Finding a crystal with a given mean nearest-neighbour distance among crystals that contain antimony

This search looks through 14 crystals that contain antimony for a mean nearest-neighbour distance of 2.48 Å, within 0.02 Å. I ran r2SCAN calculations in GPAW 26.7.0 for one candidate after another.

Known mean atomic mass of the candidates:

\begin{tabular}{lr}
\hline
candidate & mean atomic mass (u) \\
\hline
TaNbSb2 (Cm) & 129.3 \\
AlCdSbS (R3m) & 73.3 \\
AlGaSbP (P3m1) & 62.4 \\
AlIn2Sb2As (I-4m2) & 95.8 \\
Na4PtRuSb4 (C2/m) & 87.5 \\
Al3In3Sb4P2 (P3m1) & 81.2 \\
AlIn2BSb4 (Pmm2) & 94.3 \\
Al2Ga2SbAs2P (Cm) & 62.0 \\
LiPd2Sb (Heusler) & 85.4 \\
MgGeSb2 (R-3m) & 85.1 \\
PbSb (P6/mmm) & 164.5 \\
Li3SbS4 (I-43m) & 33.9 \\
Al2Ga2SbAs3 (Pmm2) & 67.5 \\
In3SbAsP (Cm) & 95.4 \\
\hline
\end{tabular}

Earlier results for crystals that contain antimony show that those with a higher mean atomic mass mostly have a larger mean nearest-neighbour distance. I use this to guide the choice.

1. Starting candidate: AlIn2Sb2As, result 2.67 Å.
2. The result is above the target. Next came Al2Ga2SbAs3, with a lower mean atomic mass of 67.5 u, which gave 2.48 Å.

That matches the target of 2.48 Å within the tolerance, so this is the crystal I was after.